# Picking a crystal from crystals that contain bromine by its minimum direct gap

Which of 10 crystals that contain bromine had a minimum direct gap of 1.64 eV, within 0.20 eV? To find out, we calculated the minimum direct gap of one candidate at a time, using HSE06@PBE in GPAW. As a first step, done beforehand, the crystal structures had been relaxed with PBEsol.

Before starting, we collected the known mean atomic mass of each candidate in a table.

| candidate | mean atomic mass (u) |
|---|---|
| Bi3Se4Br (C2/m) | 127.8 |
| InTlBrCl (P4mm) | 108.6 |
| Na3Li3CdBr8 (C2/m) | 56.1 |
| LiH2BrO (Cmcm) | 21.0 |
| K3BrCl2 (P-3m1) | 44.7 |
| KBr (CsCl type) | 59.5 |
| Cs2SeI3Br3 (R3m) | 107.2 |
| K2TlSbBr6 (Fm-3m) | 88.4 |
| Cs2Tl2BrCl5 (I4mm) | 93.2 |
| YTlBr4 (Cmmm) | 102.2 |

Our choice was guided by earlier results for crystals that contain bromine. In those, a higher mean atomic mass had mostly come with a smaller minimum direct gap.

We began with Cs2Tl2BrCl5 and obtained a minimum direct gap of 2.02 eV. We were above the target. Following the rule of thumb, we tried YTlBr4, whose mean atomic mass of 102.2 u is higher. The result was 3.93 eV. With YTlBr4 the value went the wrong way, even though the rule of thumb said otherwise. The mean atomic mass was clearly not the only factor. We kept searching. Since the value was too high, the next candidate needed a higher mean atomic mass. We took InTlBrCl (108.6 u), which gave 1.83 eV. Since this matched the target of 1.64 eV closely enough, we had found the crystal we wanted.